**Selecting a crystal from crystals of two elements by its mean nearest-neighbour distance**

The mean nearest-neighbour distance of 14 crystals of two elements is to be calculated with LDA in SIESTA, one candidate at a time, until one meets 2.7922 Å within 0.0200 Å.

The mean atomic mass is already known for every candidate and is listed in the table below.

| candidate | structure | mean atomic mass (u) |
|---|---|---|
| ZrSe | WC type | 85 |
| RuSb2 | Pnnm | 115 |
| NbW3 | Cu3Au type | 161 |
| NiS | NiAs type | 45 |
| Cu2Ag | cubic Laves | 78 |
| V3Ge | Pm-3n | 56 |
| YCu5 | P6/mmm | 68 |
| WS2 | rutile | 83 |
| Si3Ge | P3m1 | 39 |
| Fe4Co | I4/mmm | 56 |
| SiC | zinc blende | 20 |
| Y2O3 | R-3c | 45 |
| NaAs3 | R-3m | 62 |
| BSb | P3m1 | 66 |

Previous results for crystals of two elements suggest that their mean nearest-neighbour distance mostly rises with the mean atomic mass, being larger where the mean atomic mass is higher. This relation guided which candidates were tried. For the first candidate, Cu2Ag, the calculation gives 2.5264 Å. This is too low, so a crystal with a higher mean atomic mass comes next: RuSb2, whose mean atomic mass is 115 u. It gives 2.6170 Å. To raise the result, we choose a crystal with a higher mean atomic mass, NbW3 at 161 u, which gives 2.8387 Å. After three runs, no untried candidate remains with a mean atomic mass between 115 u and 161 u, which is the interval where the results and the guiding rule place the wanted crystal. Of the crystals computed, NbW3 came closest, with 2.8387 Å.